## Biaxial strain in the (0001) plane and the strain normal to the plane of SiGe2Pb (P3m1)

Problem: determine the biaxial strain in the (0001) plane that gives SiGe2Pb (P3m1) a strain normal to the plane of −0.4 % ± 0.1 %. Method: PBE, as run in GPAW 26.7.0. The admissible settings are -1.5, -0.75, +0.75 and +1.5 %, and no values between them are computed.

A first calculation at −0.75 % gives 0.4 %.
So far the value is too high. It is known that a crystal that is stretched in a plane usually gets thinner across it. The search therefore moves to +1.5 %, with the result −0.7 %.
From a linear estimate based on the last two runs, the target should be reached at roughly +0.89 %. The nearest available setting is +0.75 %, so the next run is made there. It gives −0.4 %.
This is within the tolerance, so the search ends.